Matching a desired change in volume per atom across point defects in crystals that contain carbon

The aim was to identify, among 11 point defects in crystals that contain carbon, a crystal whose change in volume per atom is 0.96 % to within 0.08 %, with each candidate calculated in turn by PET-OMAD-S in UPET. The following table collects the distances to the site's neighbours of the candidates, which are known from earlier calculations.

| candidate | crystal structure | defect | mean distance to neighbours (Å) |
|---|---|---|---|
| Ti3NbAl2C2 | P3m1 | N-doped, cell of 32 atoms | 2.0807 |
| TaWCN | Pmm2 | 12.5% Nb | 2.2391 |
| Zr2SnC | P6_3/mmc | 6.25% Sc | 2.3020 |
| Nb2CS | P6_3/mmc | Se-doped, cell of 32 atoms | 2.6628 |
| Hf2Nb2PC2N | I4/mmm | F-doped, cell of 32 atoms | 2.4989 |
| ScTaC2 | R-3m | Zr-doped, cell of 28 atoms | 2.2759 |
| TiMo3C2N2 | P-3m1 | 25% O | 2.2164 |
| HfTaNbC3 | P3m1 | Ti-doped, cell of 24 atoms | 2.2228 |
| Ti5Si3C | P6_3/mcm | Zr-doped, cell of 36 atoms | 2.6593 |
| WMo3C4 | P6_3/mmc | O-doped, cell of 32 atoms | 2.2549 |
| Hf2Ta2NbC5 | R3m | Zr-doped, cell of 30 atoms | 2.2846 |

In earlier results for point defects in crystals that contain carbon, crystals with a larger distance to the site's neighbours mostly had a larger change in volume per atom as well, which guides the selection here.

1. The first candidate is Zr-doped Ti5Si3C, with a calculated change in volume per atom of 1.56 %.
2. As the result is too high, F-doped Hf2Nb2PC2N was taken next because of its smaller distance to the site's neighbours, 2.4989 Å, and it gives 1.30 %.
3. On a linear estimate, the target should be met at a distance to the site's neighbours near 2.2891 Å. Zr-doped Hf2Ta2NbC5, with a distance to the site's neighbours of 2.2846 Å, is the nearest of the remaining crystals and gives 0.95 %.

As this value agrees with 0.96 % within the tolerance, this is the crystal sought, and the search ends here.